Which of 10 crystals of three elements has a transverse speed of sound of 2.56 km/s, to within 0.10 km/s? To answer this, candidates are calculated one after another with r2SCAN in VASP 6.6.1.

For all candidates, the mean atomic mass is available in advance, as shown below.

```
candidate         structure  mean atomic mass (u)
MgNi2Sb             Heusler                 65.86
SiGe2Pb               P-4m2                 95.14
TiNbN2               P4/mmm                 42.20
KNiF3      cubic perovskite                 30.96
AlSbO4                  I-4                 35.46
In2BiP                P-4m2                117.40
CuSbN2                I-42d                 53.33
InBiTe2                R-3m                144.75
SrWO3      cubic perovskite                 63.89
Si2CO6                   C2                 18.24
```

In earlier results for crystals of three elements, the crystals with a higher mean atomic mass mostly have a lower transverse speed of sound. The search makes use of this.

1. Starting with TiNbN2, one obtains a transverse speed of sound of 4.91 km/s.
2. As the result exceeds the target, the next candidate should have a higher mean atomic mass. In2BiP, at 117.40 u, is chosen and yields 1.88 km/s.
3. Drawing a straight line through the two most recent results, one expects the target at a mean atomic mass of roughly 100.52 u. Among those left, SiGe2Pb (95.14 u) is nearest, and its result is 2.42 km/s.
4. Since the result is too low, the search moves to a lower mean atomic mass. The candidate MgNi2Sb, whose mean atomic mass is 65.86 u, gives 2.48 km/s.

The search among the crystals is therefore complete, with this crystal meeting the target of 2.56 km/s.